This entry records a search for the share of Ge replaced by Sn at which SiGe3O8 (C2/m) attains a mean nearest-neighbour distance of 1.8451 Å to within 0.0040 Å, using PBEsol in the unnamed code. Calculations for this entry are available only at 0, 33.3, 66.7 and 100 %.

A first calculation at 0 % returns 1.8264 Å.
The opening run sat at the end of the available range and fell short of the target. Only one direction is left to try, so 66.7 % follows, with a result of 1.8567 Å.
A straight line through the last two runs reaches the target at about 41 %. The nearest available setting is 33.3 %, which gives 1.8444 Å.
This result lies within the tolerance, and the search ends.